Here the search runs over 8 films with (11-20) faces. The aim is a surface energy of 0.50 J/m², within 0.03 J/m², and each candidate is calculated separately with PBE in VASP.

Previous calculations provide the mean nearest-neighbour distance for all candidates. They are shown in the table that follows.

| candidate | crystal structure | film | mean nearest-neighbour distance (Å) |
|---|---|---|---|
| Ni(11-20) | hcp | 7.5 Å | 2.39 |
| InCuTe2(11-20) | P3m1 | 6.6 Å | 2.62 |
| NaCaLaI6(11-20) | P312 | 15.9 Å | 3.11 |
| ZnGeN2(11-20) | R3m | 9.7 Å | 1.87 |
| Al2GaP3(11-20) | P3m1 | 7.8 Å | 2.35 |
| Zn5SeS4(11-20) | R3m | 7.8 Å | 2.31 |
| MgSnN2(11-20) | P-6m2 | 3.7 Å | 2.10 |
| ZnSiSb2(11-20) | P3m1 | 4.3 Å | 2.54 |

Earlier results for films with (11-20) faces show that those with a larger mean nearest-neighbour distance mostly have a lower surface energy. This guides the choice of the next candidate.

Starting with Ni(11-20), we find a surface energy of 2.18 J/m².

Too high. Following the rule of thumb, we choose NaCaLaI6(11-20), whose mean nearest-neighbour distance of 3.11 Å is larger, and find 0.15 J/m².

The result lies below the target. We therefore turn to a crystal with a smaller mean nearest-neighbour distance, namely InCuTe2(11-20) (2.62 Å), and obtain 0.22 J/m².

This is too low, so the next candidate should have a smaller mean nearest-neighbour distance: ZnSiSb2(11-20), with a mean nearest-neighbour distance of 2.54 Å. It gives 0.31 J/m².

The search therefore finishes without finding the crystal it was meant to find. From the values obtained and the rule behind the choice of candidates, one expects that crystal to have a mean nearest-neighbour distance in the range from 2.39 Å to 2.54 Å. The candidates still untried all lie outside this range. The closest value seen so far is 0.31 J/m², obtained for ZnSiSb2(11-20).